At which strain along [010] under uniaxial stress does the mean nearest-neighbour distance of Al7Ga (Cmmm) come to 2.7952 Å, within 0.0040 Å? We answer this with MACE-MPA-0 calculations in MACE. Only the following settings can be computed: -3, -2, -1 and 0 %.

We start at -1 %. The result is 2.8248 Å.

The value so far is too high. We know that stretching a crystal usually moves its atoms apart. The next setting is therefore -2 %. It gives 2.7962 Å. This is within the tolerance. The search ends.